## Target ionisation energy: a search through films with (11-20) faces

Among 10 films with (11-20) faces, one with an ionisation energy of 6.086 eV is sought. The tolerance is 0.090 eV. Calculations use r2SCAN in VASP 6.6.1 and cover one candidate per run. For each candidate, the band gap was calculated earlier. The table below collects these values.

```
candidate          crystal structure   film  band gap (eV)
NaYS2(11-20)                    R-3m  4.0 Å          3.585
Mg3HgSe2S2(11-20)               P3m1  8.3 Å          2.446
AlGa2AsP2(11-20)                P3m1  3.9 Å          2.233
ScTlS2(11-20)               P6_3/mmc  3.7 Å          2.966
GaBP2(11-20)                     R3m  3.5 Å          1.818
HfSiC2(11-20)                    R3m  4.9 Å          0.216
Ga2SbP(11-20)                   P3m1  4.1 Å          1.752
SrCuSb(11-20)               P6_3/mmc  8.9 Å          1.053
GeSn5C4(11-20)                   R3m  7.5 Å          0.534
SnPb2Se3(11-20)                P-3m1  4.3 Å          1.531
```

Earlier results cover films with (11-20) faces. Within this group, the ionisation energy is mostly higher when the band gap is larger. This trend guides the next choice.

The search starts with SrCuSb(11-20). The calculated ionisation energy is 3.713 eV. The value lies below the target. So the next candidate should have a larger band gap. ScTlS2(11-20) is chosen, at 2.966 eV. Its result is 6.030 eV. This crystal matches the target of 6.086 eV. The search is complete after two runs.